The search runs over 14 crystals that contain tungsten. The target formation energy is -2.508 eV/atom, within 0.100 eV/atom. One candidate at a time gets a PBEsol calculation in GPAW.

We start from what earlier calculations give us. That is the mean nearest-neighbour distance of every candidate, listed below.

| candidate | structure | mean nearest-neighbour distance (Å) |
|---|---|---|
| Au3W | Fm-3m | 2.79 |
| LaAgW2O8 | C2/m | 1.92 |
| CoWGe | P-62m | 2.40 |
| BaSrWMoO8 | I-4 | 1.92 |
| TiTaW2Mo4 | R-3m | 2.71 |
| PtWMo2 | P4/mmm | 2.77 |
| NbAl10W | P312 | 2.76 |
| HfWO5 | I4mm | 1.86 |
| W2Mo | I4/mmm | 2.72 |
| Co3W | P6_3/mmc | 2.47 |
| Al2WMoN4 | P3m1 | 1.90 |
| V2W3 | C2/m | 2.61 |
| ZrW3Si5 | Cm | 2.56 |
| ZrWSi | P-62m | 2.62 |

We can lean on earlier results for crystals that contain tungsten. In those, the formation energy is mostly higher where the mean nearest-neighbour distance is larger. So we pick candidates with that in mind.

We start with ZrW3Si5. The result is -0.307 eV/atom.

Too high. We move to HfWO5, whose mean nearest-neighbour distance is smaller at 1.86 Å. That gives -2.564 eV/atom.

That is close enough to the target. This crystal is the one, and it took two runs to find.